Screening crystals that contain nickel for a given density of states near the Fermi level

My goal was to find, among 11 crystals that contain nickel, one whose density of states near the Fermi level comes to 0.85 states/eV per atom within 0.04 states/eV per atom. I ran LDA calculations in VASP for one candidate at a time.

I already had the volume per atom of every candidate from previous calculations, listed below.

| candidate | structure | volume per atom (Å³) |
|---|---|---|
| MgNi3C | Pm-3m | 10.451 |
| NiW | P4/mmm | 12.655 |
| Ni2Cu5 | R-3m | 10.631 |
| Zr2NiPtSi4 | Pm | 15.614 |
| NiRu | P4/mmm | 11.665 |
| Mn2FeNi | P4/mmm | 9.890 |
| NiPdSiGe | Pmn2_1 | 13.621 |
| Al3NiPtRu | P4mm | 12.834 |
| La2NiSi3 | P-6m2 | 19.900 |
| NiPtSe2 | R3m | 17.230 |
| NiRu5 | P-6m2 | 12.718 |

For crystals that contain nickel, previous results suggest that a larger volume per atom tends to mean a lower density of states near the Fermi level, and I picked candidates accordingly.

First up was NiPdSiGe, at 0.26 states/eV per atom. As the last result was too low, the search moved to a smaller volume per atom and took Mn2FeNi (9.890 Å³), giving 1.35 states/eV per atom. The last two points, on a straight line, suggest a volume per atom of about 11.601 Å³. Among those left, NiRu is nearest with 11.665 Å³. It came out at 1.27 states/eV per atom. The result exceeded the target, and a candidate with a larger volume per atom was chosen, Al3NiPtRu at 12.834 Å³. This gave 0.29 states/eV per atom. A straight line through the last two results puts the target at a volume per atom of about 12.166 Å³. Of the crystals left, NiW comes nearest (12.655 Å³), and it gave 0.88 states/eV per atom. So this one fits, and I did not need to look further.